Using PBE in SIESTA 5.4.2, the pressure was adjusted from run to run to bring the minimum direct gap of SrHfAl2O6 (R32) to 3.761 eV, within 0.005 eV. The available settings are limited to 0, 1.5, 3 and 4.5 GPa.

At 4.5 GPa, the starting point, the result is 3.772 eV. The first run used a setting at one end of the available range, and its value was too high. Only settings on one side therefore remain, and the next is 1.5 GPa, which gives 3.718 eV. The target lies between the results at 1.5 GPa and 4.5 GPa, so 3 GPa, between the two, is tried next. It gives 3.745 eV. Neither 3 GPa nor 4.5 GPa gives a result within the tolerance, although 3.761 eV lies between them. Of the two, 4.5 GPa is nearer, with 3.772 eV. A linear estimate between the two results puts the target at about 3.9 GPa.